Finding the pressure that gives VW4Si10 (I4/mmm) a wanted volume per atom

Our aim is to tune the pressure until the volume per atom of VW4Si10 (I4/mmm) equals 13.26 Å³ within 0.02 Å³, with every step computed using PET-OMat-S in UPET. For this question we are restricted to runs at 0, 2, 4, 6 and 8 GPa.

At 0 GPa, the initial run gives a value of 13.53 Å³. The result up to this point is too high. It is known that pressure lowers the volume per atom, so the setting has to be shifted accordingly, and with 4 GPa the calculation gives 13.27 Å³. This lies within the tolerance of the target, so the search ends here.